The aim here is to find at which biaxial strain in the (001) plane the volume per atom of MgSe (rock salt) comes to 20.607 Å³, within 0.050 Å³. I answer this with PBEsol calculations in Quantum ESPRESSO. Calculations can be carried out only at the following settings: -1.2, 0, +1.2 and +2.4 %.

I began at −1.2 % and obtained 19.878 Å³.

Given that stretching a crystal usually gives it more volume, and that the value so far was too low, the appropriate next setting was 0 %. At this setting I found 20.230 Å³.

A linear estimate from the last two runs places the target near +1.3 %. I therefore ran at +1.2 %, the closest setting available, and obtained 20.588 Å³.

This lies within the tolerance around the target of 20.607 Å³, so I ended the search after three runs.